Worked example: a target band gap among crystals of space group C2/c

Exercise: which of 11 crystals of space group C2/c has a band gap of 0.49 eV, within 0.10 eV? The band gap is calculated with PBE in VASP, one candidate at a time.

Below, mean nearest-neighbour distance for each candidate, taken from earlier calculations.

```
candidate,mean nearest-neighbour distance (Å)
HfSnS4,2.4824
SrNiSi2O6,1.7612
Ga2Ge2O7,1.7787
ZnP2O6,1.5844
Li2CrO3,1.8505
HfTiVN3,2.1133
KFeS2,2.4872
Ga,2.7549
NaInSi2O6,1.7561
TaBiSe4,2.5662
BaCuAgO2,2.0526
```

Earlier results for crystals of space group C2/c show mean nearest-neighbour distance and band gap mostly moving in opposite directions: a larger mean nearest-neighbour distance, a smaller band gap. The next candidate is chosen accordingly.

1. Calculating Ga2Ge2O7 first yields a band gap of 2.49 eV.
2. Too high, so the next pick has a larger mean nearest-neighbour distance: HfSnS4, 2.4824 Å, giving 0.86 eV.
3. A straight line through the last two results puts the target at a mean nearest-neighbour distance of about 2.6421 Å. Of the crystals left, TaBiSe4 comes nearest (2.5662 Å), and it gives 0.50 eV.

This is the crystal sought, found after three runs.